## Minimum direct gap of C (diamond) as a function of strain along [001] under uniaxial stress

Which strain along [001] under uniaxial stress brings the minimum direct gap of C (diamond) to 7.41 eV? We accept results within 0.05 eV. Each run is done with DFTB+ at the non-SCC DFTB level. Runs can be done at -3, -2, -1 and 0 % and nowhere else. Any answer has to come from one of these settings.

Run 1 is at -1 % and gives 7.52 eV. This is too high. One run does not show which way to go, so we try -2 % next. It gives 7.27 eV. None of the available settings hits the target of 7.41 eV. It sits between the results for the adjacent settings -2 % and -1 %. Both are outside the tolerance. Of the two, -1 % is closer, with 7.52 eV. Linear interpolation reaches the target at about -1.4 %.